The aim is to set the pressure so that Al3InN4 (P3m1) reaches a volume per atom of 11.09 Å³, to within 0.04 Å³. Calculations with PBEsol in VASP are used for this. Calculations can be run at 0, 5, 10 and 15 GPa, and at no other setting.

We start at 0 GPa. The result is 11.65 Å³. The current value is too high. It is known that pressure lowers the volume per atom. This points towards 10 GPa, which gives 11.08 Å³. The target is met at 10 GPa, with 11.08 Å³. In total we needed two runs. An interpolation between the runs puts the exact value of 11.09 Å³ at roughly 9.82 GPa.